We calculate the electron affinity of 12 films with (110) faces one after another, with r2SCAN in GPAW, until one lands within 0.100 eV of 0.775 eV. The crystal structures come from an earlier relaxation with PBE. Earlier calculations give the band gap of each candidate:

<table>
<tr><th>candidate</th><th>crystal structure</th><th>film</th><th>band gap (eV)</th></tr>
<tr><td>AlCuTe2(110)</td><td>I-42d</td><td>10.8 Å</td><td>1.166</td></tr>
<tr><td>LiSi2N3(110)</td><td>–</td><td>9 Å, Li at the surface</td><td>4.174</td></tr>
<tr><td>NaCl(110)</td><td>rock salt</td><td>6.0 Å</td><td>4.820</td></tr>
<tr><td>KBH4(110)</td><td>F-43m</td><td>9.4 Å</td><td>6.080</td></tr>
<tr><td>CdTe(110)</td><td>zinc blende</td><td>11.7 Å</td><td>1.667</td></tr>
<tr><td>AlAs(110)</td><td>zinc blende</td><td>12.2 Å</td><td>1.385</td></tr>
<tr><td>LiCdAs(110)</td><td>half-Heusler</td><td>8.9 Å</td><td>0.857</td></tr>
<tr><td>ZrGeTe4(110)</td><td>Cmc2_1</td><td>11.5 Å</td><td>0.550</td></tr>
<tr><td>CsH(110)</td><td>CsCl type</td><td>16.3 Å</td><td>2.623</td></tr>
<tr><td>TiSnSe4(110)</td><td>Imma</td><td>5.3 Å</td><td>0.702</td></tr>
<tr><td>SiGe(110)</td><td>zinc blende</td><td>21.8 Å, H-capped</td><td>1.020</td></tr>
<tr><td>InAs(110)</td><td>zinc blende</td><td>8.7 Å</td><td>1.071</td></tr>
</table>

Among films with (110) faces, earlier results show that a larger band gap mostly goes with a smaller electron affinity. This guides the choice.

The candidate ZrGeTe4(110) goes first and gives 4.340 eV.

That is too high, so the next candidate has a larger band gap: NaCl(110), at 4.820 eV. It gives 1.578 eV.

The linear estimate from the last two results is a band gap of about 6.061 eV. The nearest remaining candidate is KBH4(110), at 6.080 eV, which gives 0.736 eV.

The value falls within the tolerance, which makes this the crystal the search looks for.